# Target volume per atom among crystals of space group I4_1/amd

This search looked among 12 crystals of space group I4_1/amd for one with a volume per atom of 14.94 Å³, within 0.70 Å³, calculating one candidate after another with r2SCAN+rVV10 in VASP.

The table below lists the known mean atomic mass of each candidate.

```json
[
  {"candidate": "In", "mean atomic mass (u)": 114.8},
  {"candidate": "LiGaO2", "mean atomic mass (u)": 27.2},
  {"candidate": "LaVO4", "mean atomic mass (u)": 42.3},
  {"candidate": "LiAlO2", "mean atomic mass (u)": 16.5},
  {"candidate": "NiO2", "mean atomic mass (u)": 30.2},
  {"candidate": "Ge", "mean atomic mass (u)": 72.6},
  {"candidate": "Si", "mean atomic mass (u)": 28.1},
  {"candidate": "TiO2", "mean atomic mass (u)": 26.6},
  {"candidate": "BiO2", "mean atomic mass (u)": 80.3},
  {"candidate": "Sn", "mean atomic mass (u)": 118.7},
  {"candidate": "NaReO4", "mean atomic mass (u)": 45.5},
  {"candidate": "IrO2", "mean atomic mass (u)": 74.7}
]
```

Among crystals of space group I4_1/amd, earlier results had shown that the volume per atom was mostly larger where the mean atomic mass was higher. The candidates were picked with this in mind. TiO2 came first and gave a volume per atom of 11.38 Å³. Too low, so the search moved to a higher mean atomic mass, choosing NaReO4 at 45.5 u. It gave 15.77 Å³. Drawing a straight line through the last two results gave a mean atomic mass of about 41.9 u. LaVO4, at 42.3 u, was closest among those left and gave 15.06 Å³. That result was within the tolerance, and the search among the crystals ended with this one.